Finding the biaxial strain in the (110) plane at which Na3BrCl2 (I4/mmm) reaches a target mean nearest-neighbour distance

The aim of this part is to find the biaxial strain in the (110) plane at which the mean nearest-neighbour distance of Na3BrCl2 (I4/mmm) reaches 2.860 Å, to within 0.002 Å, using SevenNet-0 calculations in SevenNet. Only the settings 0, +1, +2 and +3 % were available for the runs.

I started with a run at 0 %, which gives 2.845 Å. Physics gives a clear hint here: stretching a crystal usually moves its atoms apart. With the value too low, the next setting to try was +1 %, and it produced 2.856 Å. The last step went in the right direction but not far enough, so the next run was made further on at +3 %, which gives 2.867 Å. A linear estimate from the last two runs puts the target near +1.7 %, so I chose the nearest available setting, +2 %, where the result is 2.866 Å. Neither +1 % nor +2 % meets the tolerance, although the target of 2.860 Å lies between their results and the two settings are neighbours. The closest result is 2.856 Å, from +1 %. Drawing a straight line between both results gives about +1.4 % for the target.